Task: find the biaxial strain in the (001) plane at which the density of CaTiO3 (Pnma) reaches 3.90 g/cm³, within 0.01 g/cm³. Calculations use SevenNet-l3i5 in SevenNet. The available settings are limited to -1, 0, +1 and +2 %, and no runs are possible in between.

At 0 %, the first calculation yields 3.94 g/cm³. The result so far is too high, and stretching a crystal usually lowers its density. On that basis the search continues with +2 %, which returns 3.85 g/cm³. A straight line through the last two runs reaches the target at about +0.9 %. The nearest available setting, +1 %, gives 3.90 g/cm³. This agrees with the target within tolerance, which ends the search.